## Finding the biaxial strain in the (100) plane that gives Y2GeO5 (C2/c) a set density

At which biaxial strain in the (100) plane does Y2GeO5 (C2/c) reach a density of 4.98 g/cm³, within 0.02 g/cm³? PBEsol calculations in VASP answer this. Only the settings -2.4, -1.2, 0, +1.2 and +2.4 % are available for runs.

At +2.4 %: 4.77 g/cm³. So far the value is too low, and stretching a crystal usually lowers its density. This points to +1.2 %, giving 4.85 g/cm³. A straight line through the last two runs reaches the target near -0.8 %. The nearest available setting, -1.2 %, gives 5.01 g/cm³. Bracketed by -1.2 % and +1.2 %, the target is sought at 0 %, which gives 4.93 g/cm³. The target 4.98 g/cm³ lies between the results for -1.2 % and 0 %, but neither is within the tolerance. Closest is -1.2 %, with 5.01 g/cm³. A straight line between the two reaches the target at about -0.8 %.